## Crystals of space group I-42m: selection by formation energy

The aim is to find, among 10 crystals of space group I-42m, one with a formation energy of -0.38 eV/atom to within 0.05 eV/atom. Candidates are calculated one after another using LDA in GPAW 26.7.0.

The table below gives the mean atomic mass of each candidate, which is available in advance.

| candidate | mean atomic mass (u) |
|---|---|
| Au2HgSiTe4 | 141.63 |
| KLaNb2O6 | 45.98 |
| Na2SrGeS4 | 41.81 |
| Cu2ZnSnS4 | 54.93 |
| In4GeSb2Se | 106.80 |
| ScGaCu2S4 | 46.25 |
| AlAgHg2Se4 | 106.49 |
| ScIn3Te4 | 112.48 |
| CdCu2SnS4 | 60.81 |
| Cu2ZnSnSe4 | 78.38 |

Guided by earlier results for crystals of space group I-42m, in which a higher mean atomic mass mostly came with a higher formation energy, the search picks its candidates accordingly.

First in line is ScGaCu2S4. Its calculated formation energy is -0.97 eV/atom. A higher mean atomic mass is needed after this low result, and Cu2ZnSnSe4, at 78.38 u, is calculated next, giving -0.36 eV/atom. That crystal meets the target of -0.38 eV/atom, and the search stops here.